I wanted to find, among 9 crystals with the zinc-blende structure, one with a bulk modulus of 61.92 GPa give or take 4.00 GPa. Each candidate was calculated in turn with LDA in CP2K. Earlier calculations give the volume per atom of each candidate, listed in the table below.

```
candidate  volume per atom (Å³)
GaAs                     22.205
GaN                      11.225
GaBi                     30.593
GaSb                     27.760
GaP                      19.714
InP                      24.900
NiSe                     17.572
AlP                      20.001
BAs                      13.232
```

Among crystals with the zinc-blende structure, a larger volume per atom has mostly gone with a lower bulk modulus in earlier results. I relied on that when picking candidates.

The first candidate is GaAs, and its bulk modulus comes out as 73.54 GPa.

With the value too high, the next candidate is GaSb, with a larger volume per atom (27.760 Å³). It yields 55.58 GPa.

Fitting a straight line to the last two results, the target should be at a volume per atom of roughly 25.799 Å³. The closest remaining candidate is InP (24.900 Å³), which gives 70.75 GPa.

Short answer: I didn't find one. Based on the results so far and the rule behind the search, the crystal should have a volume per atom between 24.900 Å³ and 27.760 Å³, and I have no untried candidate in that range. For reference, the closest was GaSb with 55.58 GPa.